**Selection of crystals that contain aluminium by Young's modulus**

The search looked for a Young's modulus of 251.8 GPa, within 8.0 GPa, among 12 crystals that contain aluminium. Each candidate was calculated in turn in VASP at the r2SCAN level.

Earlier calculations had given the formation energy for each candidate, listed in the table below.

| candidate | structure | formation energy (eV/atom) |
|---|---|---|
| Al2NiRu | Heusler | -0.740 |
| Al4Sb3P | P-43m | -0.326 |
| AlGaIn2Sb4 | Pmm2 | -0.228 |
| Mg2AlCuTe4 | I-42m | -0.720 |
| AlIn2P3 | P3m1 | -0.469 |
| AlInSbP | P3m1 | -0.335 |
| Ga3AlN4 | Cm | -0.928 |
| Al4SbAs3 | Pmm2 | -0.513 |
| AlAs | zinc blende | -0.633 |
| Al4Cu2AsPSe4 | C222 | -0.726 |
| Al2PN | P3m1 | -0.844 |
| AlCuTe2 | I-42d | -0.431 |

Earlier results for crystals that contain aluminium showed that those with a higher formation energy mostly had a lower Young's modulus, and this guided the choice of candidates. For the first candidate, AlGaIn2Sb4, the result was 68.5 GPa. A candidate with a lower formation energy was needed because the result was too low. Al2NiRu, with -0.740 eV/atom, gave 257.1 GPa. This crystal matched the target of 251.8 GPa, and the search was ended after two runs.